Suppose we need the mean nearest-neighbour distance of PdSe2 (P2_1/c) to be 2.452 Å, within 0.001 Å. We find the biaxial strain in the (010) plane that achieves this by calculating with optPBE-vdW in VASP 6.6.1 at one setting after another. Only a fixed set of settings is available for the runs, namely -3, -2, -1 and 0 %.

A first run at 0 % returns 2.461 Å. The result so far is too high. Since stretching a crystal usually moves its atoms apart, the next setting should lie on the side that corrects this, so we ran -2 %, which gave 2.450 Å. Since the target falls between what we got at -2 % and at 0 %, the next run is at -1 %, in between. The result is 2.455 Å. The target of 2.452 Å falls between the results of the neighbouring settings -2 % and -1 %. Because neither result is within the tolerance and there is nothing in between to try, the search ends here. The closest result, 2.450 Å, comes from -2 %. A straight-line estimate between the two gives about -1.6 %.

All runs mentioned so far appear below, listed in the order they were made.

| strain (%) | mean nearest-neighbour distance (Å) |
|---|---|
| 0 | 2.461 |
| -2 | 2.450 |
| -1 | 2.455 |